# Finding the pressure that gives HfTi2TaSi8 (Pm) the wanted lattice parameter c

I need the pressure at which HfTi2TaSi8 (Pm) has a lattice parameter c of 7.0783 Å, with a tolerance of 0.0040 Å. To find it I ran PBEsol calculations in VASP at several settings. I can run the calculation at 0, 2, 4, 6 and 8 GPa and at no other setting.

A first calculation at 2 GPa yields 7.1018 Å. It is known that pressure usually shortens the lattice parameters. The value I have is too high, so I stepped to 4 GPa on the appropriate side and obtained 7.0791 Å. The result is within tolerance of the target, so no further runs are needed. Total: two runs.